### Screening crystals of space group Pmm2 for a specified minimum direct gap

Among 9 crystals of space group Pmm2, a crystal is sought with a minimum direct gap of 3.8 eV, within a tolerance of 0.1 eV. The minimum direct gap of each candidate is calculated in turn with LAK, using VASP. The crystal structures had been relaxed beforehand with PBEsol.

Each candidate is listed below with its mean atomic mass, which does not need to be calculated.

```
candidate	mean atomic mass (u)
SrMgHfTiO6	43
KScTi2O6	28
SrSnS2	68
Sr2TiSnO6	44
NbPb2SbO6	73
LiHf2GaO6	53
LiHf2AlO6	49
Ta2O5	63
LiHf2InO6	57
```

Among crystals of space group Pmm2, a higher mean atomic mass has in earlier results mostly gone together with a smaller minimum direct gap. The search draws on this tendency. The search begins with LiHf2InO6, whose minimum direct gap is calculated to be 2.9 eV. Being too low, this value points to a crystal with a lower mean atomic mass. Sr2TiSnO6, with 44 u, is calculated next and gives 3.4 eV. This result is too low, so a crystal with a lower mean atomic mass is taken next: SrMgHfTiO6, with a mean atomic mass of 43 u. It gives 3.5 eV. Since the value falls short of the target, the next candidate should have a lower mean atomic mass. The choice falls on KScTi2O6 (28 u), which gives 3.8 eV. This crystal thus satisfies the criterion, and the search ends here.